# The density of crystals that contain sulfur: a targeted search

The question is which of 11 crystals that contain sulfur has a density of 8.78 g/cm³, within 0.20 g/cm³. We calculate the density for one candidate at a time, with PBE in VASP 6.6.1. We already know the mean atomic mass of all candidates, as listed here.

```
candidate,mean atomic mass (u)
Ge4Te2SeS (C2/m),82.1
Cd3Se2S (Imm2),87.9
GaHgS2Cl (P2/m),74.0
Mg5SeS4 (R3m),32.9
K3SbS4 (Cmc2_1),45.9
ZnHg4S5 (R3m),102.8
Cd4Te3S (P-4m2),108.1
InAuS2 (P3m1),94.0
HgS (rock salt),116.3
In2CuSbS2 (I-4m2),79.8
ZrSiS (P4/nmm),50.5
```

To guide the choice, we rely on a trend seen in earlier results for crystals that contain sulfur: where the mean atomic mass is higher, the density is mostly higher as well. We begin with GaHgS2Cl. Result: 4.91 g/cm³. We are below the target and go to a higher mean atomic mass: the calculation for HgS, with a mean atomic mass of 116.3 u, yields 8.91 g/cm³. This crystal is therefore the one we were looking for, and the search ends after two runs.